Selecting crystals of space group I-42m by shear modulus

The task is to identify which of 14 crystals of space group I-42m has a shear modulus within 1 GPa of 30 GPa, calculating the shear modulus with r2SCAN in the unnamed code for one candidate at a time. The table below lists the volume per atom of every candidate, taken from earlier calculations.

```
candidate,volume per atom (Å³)
Ga2HgTe4,32.41
In2HgTe4,36.04
Li2HgSiTe4,30.59
AlNi2AgTe4,26.46
AlCu2AgTe4,27.67
Zn4TeSe2S,23.22
Zn2AlAgTe4,29.63
ZnCu2GeS4,18.52
TaCu3S4,18.69
Th4As3PTe4,27.42
Ag2HgSiTe4,31.61
Au2HgSiTe4,30.96
Cu2HgSiTe4,28.01
TiZnCu2S4,18.82
```

Earlier results show a trend for crystals of space group I-42m. Those whose volume per atom is larger mostly have a lower shear modulus, and this guides the selection.

For Zn2AlAgTe4, the first candidate, the shear modulus comes out at 21 GPa.

To bring the value up, Zn4TeSe2S is chosen for its smaller volume per atom of 23.22 Å³. It yields 30 GPa.

This value matches the target of 30 GPa within the tolerance, so the search ends with this crystal.